The aim is to find the biaxial strain in the (001) plane at which the density of Y3GeN3O2 (Fmm2) equals 6.116 g/cm³ to within 0.009 g/cm³. Calculations were performed with PBEsol in VASP. Within this data set, the setting takes the values -0.75, 0, +0.75 and +1.5 % only.

Starting at 0 %, the calculation gives 6.177 g/cm³. Because stretching a crystal usually lowers its density and the present value is too high, setting +1.5 % was taken next. It gave 6.052 g/cm³. Drawing a straight line through the last two points places the target at about +0.73 %. The run at +0.75 %, the nearest available setting, gives 6.114 g/cm³. The deviation from the target of 6.116 g/cm³ is within the tolerance, and the search ends after three runs.

The complete set of runs, in the order performed, is given in the following table.

```
strain (%),density (g/cm³)
0,6.177
1.5,6.052
0.75,6.114
```